Which of 9 crystals that contain aluminium had a Young's modulus of 75 GPa, within 10 GPa? We calculated one candidate after another with PET-OMat-S in UPET 0.3.1. From earlier calculations, the candidates had the following values of mean nearest-neighbour distance:

```
candidate	structure	mean nearest-neighbour distance (Å)
AlRu2O4	spinel	1.8978
MnAl2Si	P6_3/mmc	2.4638
AlCo3Cu	P2/m	2.4598
Al7Ag	Fm-3m	2.8647
Al3WN4	P2/m	2.0389
Sc3Al3In2N8	C2/m	2.1171
ScAl2GaN4	P4mm	2.0208
TiAlAgRu	I-4m2	2.6718
Al6Sb5P	Pmm2	2.5924
```

In earlier results for crystals that contain aluminium, the Young's modulus was mostly lower when the mean nearest-neighbour distance was larger. The candidates were chosen with this in mind.

The search began with Al3WN4, at 328 GPa.

To bring the value down, we picked TiAlAgRu, with a larger mean nearest-neighbour distance of 2.6718 Å, and obtained 82 GPa.

This was the crystal the search had been looking for, found after two runs.